### Which of the crystals of space group P6_3/mmc has the wanted volume per atom

Which of 12 crystals of space group P6_3/mmc has a volume per atom of 11.5 Å³, within 0.6 Å³? The volume per atom is calculated with PBEsol in VASP, one candidate at a time. We already know the mean atomic mass of each candidate. The values are these:

\begin{tabular}{lr}
\hline
candidate & mean atomic mass (u) \\
\hline
AlSb & 74 \\
CaRuO3 & 38 \\
V2InC & 57 \\
YGa3 & 75 \\
MgHfSi & 77 \\
RbInS2 & 66 \\
CuBr & 72 \\
MnZn3 & 63 \\
Ba3Ta2SnO9 & 69 \\
Zr2As2S & 73 \\
CuS & 48 \\
AuSn & 158 \\
\hline
\end{tabular}

Among crystals of space group P6_3/mmc, a higher mean atomic mass mostly goes with a larger volume per atom, according to earlier results. We use this to choose the next candidate.

The first candidate is CuS, with a volume per atom of 16.4 Å³.

The result is above the target. We therefore turn to a crystal with a lower mean atomic mass, namely CaRuO3 (38 u), and obtain 11.7 Å³.

No further crystals need to be checked, since this one is within the tolerance of the target.